We look for the biaxial strain in the (0001) plane that gives Si4Ge5Sn (R3m) a density of 4.265 g/cm³, to within 0.007 g/cm³, using MACE-MPA-0 in MACE. The only settings we can calculate are -2.25, -1.5, -0.75 and 0 %.

First run at -0.75 %: 4.313 g/cm³. We know that stretching a crystal usually lowers its density. With the value too high, the next setting is 0 %, and it returns 4.269 g/cm³. That is within the tolerance. The search takes two runs in total.